In this example we ask at which biaxial strain in the (11-20) plane the mean nearest-neighbour distance of ZnS (P6_3mc) reaches 2.3480 Å, within 0.0008 Å. We answer the question with calculations using Stillinger-Weber in LAMMPS 22 Jul 2025. Only the settings -0.8, 0, +0.8 and +1.6 % are available for the calculations.

At 0 %, the calculated value is 2.3408 Å.

The current value is too low. From physics we expect the following: stretching a crystal usually moves its atoms apart. Following this, we continue with +1.6 % and obtain 2.3477 Å.

This lies within the tolerance, and we stop the search at this point.